Selecting from crystals that contain chlorine by band gap

The task is to find which of 16 crystals that contain chlorine has a band gap of 1.09 eV, within 0.20 eV. The band gap is calculated for one candidate at a time with HSE06@PBE in GPAW 26.7.0. The crystal structures were relaxed beforehand with PBE, a different method from the one used for these values.

We already have the mean atomic mass for all candidates, as listed here.

| candidate | structure | mean atomic mass (u) |
|---|---|---|
| CsClO3 | R3m | 43.27 |
| KCl | P6_3/mmc | 37.27 |
| SrMgCl4 | R-3m | 42.29 |
| Cs2Cd2I3Cl3 | P-4m2 | 97.77 |
| RbPbCl3 | cubic perovskite | 79.80 |
| CsClO3 | Pmn2_1 | 43.27 |
| CdHSeCl | P6_3mc | 56.96 |
| CsRbInAgCl6 | F-43m | 65.38 |
| Rb2PtBr3Cl3 | R3m | 79.12 |
| Cs2SnICl5 | I4mm | 76.52 |
| CsMgCl3 | P6_3/mmc | 52.71 |
| LiCl | rock salt | 21.20 |
| BiClO | P4/nmm | 86.81 |
| Na3LiH8Cl4O4 | C2/m | 14.49 |
| NaLiCl2 | R-3m | 25.21 |
| Cs2GePbCl6 | P4/mmm | 75.84 |

The search is guided by a trend seen in earlier results for crystals that contain chlorine. Those with a higher mean atomic mass mostly have a smaller band gap.

1. The search begins with Na3LiH8Cl4O4, whose band gap is 6.38 eV.
2. The result is above the target. We move to a crystal with a higher mean atomic mass, Cs2GePbCl6 at 75.84 u, and obtain 2.06 eV.
3. Drawing a straight line through the last two results, we expect the target near a mean atomic mass of 89.62 u. The closest remaining candidate is BiClO at 86.81 u, which gives 3.60 eV.
4. Here the rule of thumb fails: the result for BiClO lies further from the target. The mean atomic mass is only part of the picture, and the search continues. Since the value is too high, we pick Cs2Cd2I3Cl3, whose mean atomic mass is higher at 97.77 u. The calculation gives 1.07 eV.

Since this matches 1.09 eV within the tolerance, the search ends with this crystal.